Among 11 crystals that contain gallium, we want one whose band gap comes to 2.1 eV, within 0.1 eV. The calculations use r2SCAN+D4 in the unnamed code, one candidate at a time. Keep in mind that the structures were first relaxed with PBE, and only then were the values calculated with another method.

The table below lists the mean atomic mass of each candidate, which we already know.

```
candidate,mean atomic mass (u)
GaInO3 (R3c),46.5
GaIn2BP4 (Pm),54.3
Ga2O3 (R-3c),37.5
Ga5As2P3 (R3m),59.1
GaIn2Sb2As (Cm),103.0
Ga5In3Sb8 (Pm),104.2
GaIn3O6 (R3),51.0
GaIn2N3 (Cm),56.9
Ga4As3P (R3m),66.8
GaInAs2 (P3m1),83.6
Ga3InO6 (R3),42.0
```

We can use a trend seen in earlier results for crystals that contain gallium. Those with a higher mean atomic mass mostly have a smaller band gap, which tells us where to look.

First we calculate GaIn2Sb2As and get a band gap of 0.0 eV. That is too low, so next we try a crystal with a lower mean atomic mass: Ga5As2P3, whose mean atomic mass is 59.1 u. It gives 1.3 eV. To bring the value up, we go to a crystal with a lower mean atomic mass: Ga3InO6, at 42.0 u. This gives 2.5 eV. If we draw a straight line through the last two results, the target falls at a mean atomic mass of about 47.7 u. The closest remaining candidate is GaInO3 (46.5 u), which gives 2.1 eV. This crystal matches the target of 2.1 eV, so we are done after four runs.